The goal is the biaxial strain in the (001) plane at which AlRu (CsCl type) has a minimum optical phonon frequency of 317.2 cm⁻¹, to within 2.0 cm⁻¹. Runs use PBE in CP2K 2026.2. Runs are restricted to -2.4, -1.2, +1.2 and +2.4 %, and no other settings can be requested.

A first run at +1.2 % yields 300.2 cm⁻¹. The result lies below the target. To find the direction, a second run at -1.2 % follows, giving 317.3 cm⁻¹. This matches the target of 317.2 cm⁻¹ within tolerance. The search stops after two runs. Exactly 317.2 cm⁻¹ would need about -1.19 %, interpolated from the runs.